### Which of the crystals that contain aluminium has the wanted density of states near the Fermi level

This search covers 8 crystals that contain aluminium. The target density of states near the Fermi level is 0.45 states/eV per atom, with a tolerance of 0.01 states/eV per atom. One candidate at a time is calculated with AM05, using ABINIT. The crystal structures had been relaxed beforehand with a different method, PBEsol. We know the mean atomic mass of each candidate in advance. The table shows these values.

```
candidate    structure  mean atomic mass (u)
Al5In2          I4/mmm                  52.1
Li2AlPd          F-43m                  36.8
LaAl2      cubic Laves                  64.3
AlNiCu2          F-43m                  53.2
AlCu2Mo          F-43m                  62.5
YAl2       cubic Laves                  47.6
CaAl2      cubic Laves                  31.3
Al5Sn2          I4/mmm                  53.2
```

Earlier results for crystals that contain aluminium help here. In them, mean atomic mass and density of states near the Fermi level mostly increase together. The choice of candidate follows from this.

First, AlCu2Mo is calculated. Its density of states near the Fermi level is 1.14 states/eV per atom. Since the result is too high, the next candidate has a lower mean atomic mass. It is CaAl2, whose mean atomic mass is 31.3 u. The calculation gives 0.45 states/eV per atom. This is within the tolerance of the target. This crystal is the one we were looking for.